For Ti2Sn3Se5S5 (Cm), we look for the biaxial strain in the (001) plane giving a mean nearest-neighbour distance of 2.5591 Å, accepting results within 0.0010 Å. The calculations use PET-OMat-S+D3(BJ) in UPET. The workflow supports runs at the following settings only: 0, +1.5, +3 and +4.5 %.

The search begins with a run at 0 %. The result is 2.5397 Å. Because stretching a crystal usually moves its atoms apart and the current value is too low, the workflow selects +3 % as the next setting. It returns 2.5592 Å. As this falls within the tolerance, the search is complete after two runs.